**Search among crystals that contain nitrogen by shear modulus**

A shear modulus of 385.5 GPa, within 10.0 GPa, is the target for a search among 10 crystals that contain nitrogen. Each candidate is calculated in turn with rev-vdW-DF2 in Quantum ESPRESSO.

The table below lists the formation energy of each candidate, taken from earlier calculations.

| candidate | structure | formation energy (eV/atom) |
|---|---|---|
| BN | zinc blende | -1.37 |
| GaBAsN | P-6m2 | 0.16 |
| BN | wurtzite | -1.35 |
| GaBAsN | Amm2 | -0.24 |
| BN | P-6m2 | -1.37 |
| AlBN2 | Cm | -1.06 |
| BN | R3m | -1.35 |
| BN | P6_3/mmc | -1.36 |
| InBAsN | Amm2 | -0.08 |
| AlBAsN | Amm2 | -0.54 |

A trend is known from earlier results for crystals that contain nitrogen: a higher formation energy mostly goes with a lower shear modulus. It is applied here to guide the choice. The search starts with GaBAsN (P-6m2), which gives 41.1 GPa. As the last value lies below the target, BN (zinc blende), with a lower formation energy of -1.37 eV/atom, follows. It yields 383.5 GPa. The result for BN (zinc blende), 383.5 GPa, meets the target.